Take HfSeS (P3m1). Which strain along [11-20] under uniaxial stress gives it a density of 6.96 g/cm³, to within 0.01 g/cm³? We'll find out by running PBE+D3(BJ) in GPAW 26.7.0. Runs are possible at -1, 0, +1 and +2 %. That's the full list.

First run: −1 %. Result: 7.06 g/cm³. The last value was too high. We know stretching a crystal usually lowers its density. That tells us the side to search. 0 % is next, and it gives 7.01 g/cm³.

A linear estimate from the last two runs says about +1.0 %. Closest available is +1 %. It gives 6.96 g/cm³. That is inside the tolerance. We end the search after three runs.